Using PBE+D3(BJ) in VASP, we calculate the lattice parameter a of one candidate at a time, looking among 11 crystals of space group I-42m for one that gives 6.100 Å within 0.080 Å.

Before starting, it helps to list what we already know: the mean atomic mass of every candidate.

```
candidate,mean atomic mass (u)
Be3HgO4,36.5
ZnBe3O4,19.6
AgIO4,49.8
MgBe3O4,14.4
Al3InP4,40.0
AlPO4,20.3
Be3CdO4,25.4
ZnGa2S4,47.6
Cu2WS4,62.7
Li2AlGaI8,93.8
ZnCdHg2I8,132.8
```

Earlier results tell us something helpful about crystals of space group I-42m: those with a higher mean atomic mass mostly have a larger lattice parameter a. We let this guide the search. Starting with ZnBe3O4, we get a lattice parameter a of 4.034 Å. The result is below the target. Following the rule of thumb, we move to a higher mean atomic mass and choose Li2AlGaI8 (93.8 u), which gives 6.179 Å. We are now close enough to the target of 6.100 Å, and this crystal is the one we wanted.